Selecting from films that contain scandium by surface energy

Which of 10 films that contain scandium has a surface energy within 0.100 J/m² of 3.034 J/m²? Candidates are calculated one by one with PET-MAD-S 1.6 in UPET 0.3.1. Earlier calculations provide the mean nearest-neighbour distance of all candidates. They are collected in the table below.

```
candidate,crystal structure,film,mean nearest-neighbour distance (Å)
ScZn3(0001),P6_3/mmc,8.8 Å,2.6756
ScAlN2(11-20),R-3m,7.6 Å,2.0065
ScAuSn(110),half-Heusler,4.5 Å,2.7315
Cs2ScInF6(110),Fm-3m,13.4 Å,2.2470
Sc3Al2N5(100),C2/m,13.9 Å,2.0232
Y2Sc3N5(100),C2/m,4.8 Å,2.0653
YScN2(110),P4/mmm,9.4 Å,2.2383
ScTlSe2(11-20),R-3m,3.9 Å,2.7254
ScNbC2(11-20),R-3m,9.5 Å,2.1325
LaScGe(100),I4/mmm,8.6 Å,2.9010
```

The candidates are films that contain scandium. For such films that contain scandium, earlier results link a larger mean nearest-neighbour distance with a lower surface energy in most cases. The choice relies on this link. The search starts with ScTlSe2(11-20), which gives 0.382 J/m². To bring the value up, ScAlN2(11-20) is calculated next, with a smaller mean nearest-neighbour distance of 2.0065 Å. It yields 3.089 J/m². With this result the target of 3.034 J/m² is met, and the search stops after two runs.